Using PET-MAD-S 1.6+D3(BJ) in UPET, I went through 8 films with (11-20) faces that contain fluorine one at a time to find one with a surface energy of 0.76 J/m², allowing 0.01 J/m². Values of mean nearest-neighbour distance for all candidates were available from earlier calculations, as follows:

```
candidate        crystal structure   film  mean nearest-neighbour distance (Å)
BaCaF4(11-20)                 R-3m  4.1 Å                                2.301
RbLaF4(11-20)                 R-3m  4.2 Å                                2.369
KAsF6(11-20)                   R-3  3.7 Å                                1.859
Sr2CaF6(11-20)               P-3m1  5.9 Å                                2.359
CsRbTiF6(11-20)               P3m1  9.1 Å                                2.084
CsRbSnF6(11-20)               P3m1  6.2 Å                                2.154
CsLaNF(11-20)                  R3m  7.7 Å                                2.465
SrPbF4(11-20)                 R-3m  8.4 Å                                2.386
```

I relied on a trend seen in earlier results for films with (11-20) faces that contain fluorine: a larger mean nearest-neighbour distance mostly came with a higher surface energy. My first pick was CsRbSnF6(11-20), with a result of 0.42 J/m². The result was below the target, so the next candidate needed a larger mean nearest-neighbour distance. I chose CsLaNF(11-20) (2.465 Å), which gave 0.76 J/m². That matched the target of 0.76 J/m² within the tolerance, which made this crystal the answer.